This search aims to find the strain along [110] under uniaxial stress at which MgSiP2 (I-42d) attains a uniaxial stress of -1.29 GPa, to within 0.10 GPa, using SevenNet-0 calculations in SevenNet. Only the settings -2, -1, +1 and +2 % were available for the calculations, and any answer must be drawn from them.

We begin at -1 %, which yields -0.69 GPa. The value so far was too high. Because more stretching needs more tensile stress, the next run used -2 %, which gave -1.35 GPa. The result falls within the tolerance, which ends the search after two runs.